Aim: among 11 crystals of three elements, find one with a minimum direct gap of 0.807 eV (tolerance 0.020 eV). Each candidate is calculated in turn with LDA, using SIESTA. All crystal structures had first been relaxed with rev-vdW-DF2.

The table gives the mean atomic mass of every candidate, already known before the search.

| candidate | mean atomic mass (u) |
|---|---|
| Hf2Se3S (P3m1) | 104 |
| PtGeO2 (P4mm) | 75 |
| Sn3PbO4 (Cm) | 78 |
| Mg3PbO4 (I4mm) | 43 |
| WMo3Te8 (Pmm2) | 124 |
| Mo2SeS3 (P3m1) | 61 |
| CdSn5O6 (P4mm) | 67 |
| Zr2SeS3 (P3m1) | 60 |
| ScB5N6 (Cm) | 15 |
| WMoSe4 (P-6m2) | 99 |
| MgSn5O6 (P4mm) | 59 |

For crystals of three elements, a higher mean atomic mass has mostly gone with a smaller minimum direct gap in earlier results. This guides the choice here.

Started with Zr2SeS3. Its minimum direct gap comes out at 0.873 eV. Too high, so next a crystal with a higher mean atomic mass: Mo2SeS3 (mean atomic mass 61 u), which gives 1.332 eV. Mo2SeS3 breaks the rule of thumb, moving away from the target. So the mean atomic mass does not settle the matter by itself. Carrying on. Result above target. Next candidate Sn3PbO4, whose mean atomic mass of 78 u is higher. It gives 1.429 eV. The result for Sn3PbO4 runs counter to the rule and away from the target, which shows the mean atomic mass is not all that matters. The search goes on. Since the last result is too high, tried Hf2Se3S (a higher mean atomic mass, 104 u) and got 1.159 eV. Going to a higher mean atomic mass because the value is too high: WMo3Te8, mean atomic mass 124 u, result 0.814 eV. Match found: this is the crystal that was looked for. Search closed.